The objective is to find, among 14 crystals of space group F-43m, a crystal whose mean nearest-neighbour distance is 2.704 Å within 0.040 Å. Each candidate is calculated separately with WC in Quantum ESPRESSO 7.5.

The mean atomic masses of the candidates are known beforehand and are tabulated below.

| candidate | mean atomic mass (u) |
|---|---|
| ZnIn4CdO8 | 55 |
| BaSrHfTiO6 | 55 |
| BaSrZrTiO6 | 46 |
| LiMgPtSn | 86 |
| Li2InNi | 47 |
| MgSc4CdO8 | 32 |
| KGaIn2 | 85 |
| BaNaRePbO6 | 65 |
| KGaHg2 | 128 |
| Li2InPd | 59 |
| FeCoRuSi | 61 |
| LiMgAgSn | 64 |
| MnCoRuSi | 61 |
| Li2InPt | 81 |

Among crystals of space group F-43m, a higher mean atomic mass has in earlier results mostly gone with a larger mean nearest-neighbour distance. The choice of candidates is guided accordingly. Starting with KGaIn2, the calculation yields a mean nearest-neighbour distance of 3.213 Å. The result lies above the target, so ZnIn4CdO8 is taken next because of its lower mean atomic mass of 55 u. It gives 2.124 Å. Drawing a straight line through the two most recent results gives a mean atomic mass of roughly 71 u. Among those left, BaNaRePbO6 (65 u) is nearest and yields 2.113 Å. The result for BaNaRePbO6 moved away from the target, contrary to the rule of thumb. This indicates that the mean atomic mass is not the sole factor. The search continues. To raise the result, the next crystal has a higher mean atomic mass: Li2InPt, at 81 u. Its calculation gives 2.729 Å. This is the crystal that was sought, and the search ends.